**Selecting one of the crystals that contain cadmium by bulk modulus**

The aim is to find which of 10 crystals that contain cadmium has a bulk modulus of 142.73 GPa, to within 3.00 GPa. The bulk modulus is calculated for one candidate at a time with PBEsol in the unnamed code.

The mean nearest-neighbour distance of each candidate is known from earlier calculations and is listed below.

```
candidate             mean nearest-neighbour distance (Å)
CdHg2SeS2 (Cmc2_1)                                 2.5480
Zn2Cd3Te3S2 (R3m)                                  2.5529
CdCu3SiSnO8 (R3m)                                  1.8628
SrCd2F6 (P-3m1)                                    2.3268
Mg2ZnCdO4 (P-4m2)                                  2.0032
Ba2CdSe2F2 (P-4m2)                                 2.6376
Mg3ZnCd2Se3S3 (P31m)                               2.4430
Cd2SiGeAsP3 (P1)                                   2.3476
Cd4Hg2Se5S (P3m1)                                  2.6117
CdHgSeS (Pmm2)                                     2.5626
```

In earlier work on crystals that contain cadmium, those with a larger mean nearest-neighbour distance were mostly found to have a lower bulk modulus. Candidates are picked with this in mind.

A first calculation, for Cd2SiGeAsP3, returns 73.97 GPa. The value falls short of the target, so the next candidate should have a smaller mean nearest-neighbour distance. CdCu3SiSnO8, at 1.8628 Å, gives 142.00 GPa. This meets the target of 142.73 GPa to within tolerance, and the search among the crystals ends.